At which biaxial strain in the (001) plane does the lattice thermal conductivity at 300 K of ZnSe (zinc blende) reach 18.5 W/(m K), within 0.1 W/(m K)? I answer this with PBEsol calculations in VASP 6.6.1. Runs were possible only at 0, +0.8, +1.6 and +2.4 %, so the answer is limited to these settings.

Starting at 0 %, I get 19.3 W/(m K). At the extreme setting used first, the computed value is too high. The remaining settings lie on a single side, and +1.6 % is taken next. It gives 17.9 W/(m K).

A linear estimate gives about +0.91 %. The nearest setting to that is +0.8 %, where the result is 18.5 W/(m K). This result is within the tolerance, which ends the search after three runs.